# Worked exercise: screening crystals that contain barium for a given mean nearest-neighbour distance

Out of 13 crystals that contain barium, the aim was to find one with a mean nearest-neighbour distance of 2.83 Å, allowing 0.04 Å. Candidates were calculated one after another with N12 in VASP 6.6.1. The mean atomic mass of each candidate was already known and was listed in the table below.

| candidate | mean atomic mass (u) |
|---|---|
| BaPdSe3 (P6_3/mmc) | 96.13 |
| BaTiO3 (R3m) | 46.64 |
| BaMg2P2 (P-3m1) | 49.58 |
| BaSiO3 (cubic perovskite) | 42.68 |
| BaGeO3 (cubic perovskite) | 51.59 |
| Ba2LiRuO6 (Fm-3m) | 47.87 |
| BaPdO3 (P6_3/mmc) | 58.35 |
| Ba2SO (Pmma) | 80.68 |
| BaMg2N2 (P-3m1) | 42.79 |
| BaPdTe (I4_1md) | 123.78 |
| BaCu3O4 (Cmmm) | 49.00 |
| BaMg2Sb2 (P-3m1) | 85.89 |
| BaMg2As2 (P-3m1) | 67.16 |

Earlier data on crystals that contain barium showed a higher mean atomic mass mostly paired with a larger mean nearest-neighbour distance. The next candidate was chosen with this in mind. The first candidate was BaMg2N2, whose mean nearest-neighbour distance came out as 2.31 Å. Since the value was below the target, the search moved to a higher mean atomic mass with Ba2SO, at 80.68 u, which gave 2.85 Å. The result was within the tolerance of the target, which identified this crystal as the one sought.